There are 11 crystals that contain magnesium to choose from. We look for one with a band gap of 2.49 eV, within 0.10 eV. The band gap is calculated with HSE06@PBE in GPAW 26.7.0, one candidate at a time. The crystal structures were relaxed beforehand with PBE. For all candidates, the mean atomic mass is known in advance. It is listed below.

```
candidate,structure,mean atomic mass (u)
Mg7ZnO8,P2/m,23
MgZnSnO4,Imma,39
Mg3CdGe4O8,Pm,38
Mg3Zn5O8,Imm2,33
CaMgPI,R3m,56
Mg3CdS4,P-43m,39
Mg5ZnO6,P31m,24
CsRbMg2F6,P-6m2,38
MgZn2O3,C222,34
Mg2Cd2Te3Se,Pmm2,92
Ca2Mg4Bi3As,Cm,88
```

For crystals that contain magnesium, earlier results link two properties. A higher mean atomic mass mostly comes with a smaller band gap. We pick candidates with this in mind.

We start with Mg7ZnO8. The result is 5.46 eV. The last result is too high. We therefore try CaMgPI, whose mean atomic mass of 56 u is higher. This gives 2.73 eV. This is too high. So we pick a crystal with a higher mean atomic mass: Ca2Mg4Bi3As, with 88 u. It gives 1.01 eV. Look at the range of mean atomic mass that the search points to. It runs from 56 u to 88 u. This range follows from the results so far and from the rule that guided the search. None of the remaining candidates lies in it. Of all crystals tried in the three runs, CaMgPI came nearest, at 2.73 eV. So the search ends without finding the wanted crystal.